We searched for the biaxial strain in the (0001) plane that brings the strain normal to the plane of MgGeN2 (R3m) to -0.57 % within 0.06 %, using PBEsol in Quantum ESPRESSO. The calculations are limited to -1.5, -0.75, +0.75 and +1.5 %.

The run at -0.75 % comes first and gives 0.30 %.

The current value is too high. A crystal that is stretched in a plane usually gets thinner across it, so +1.5 % is the next choice, and it gives -0.59 %.

That matches -0.57 % within tolerance, so the search stops here, after two runs.

Between the runs, an interpolation puts exactly -0.57 % near +1.449 %.